# Tuning the band gap of Cd6SeS5 (Cm) by biaxial strain in the (001) plane

We determine the biaxial strain in the (001) plane for which the band gap of Cd6SeS5 (Cm) equals 0.898 eV within 0.002 eV, and we do so by running PBEsol calculations in GPAW 26.7.0. We can only run the calculations at 0, +1, +2 and +3 %.

We start at 0 % and obtain 0.901 eV.

I start at one end of the range, and the result is too high. This leaves settings on one side only. With +1 %, the value becomes 0.897 eV.

Since the value is within the tolerance, the search ends.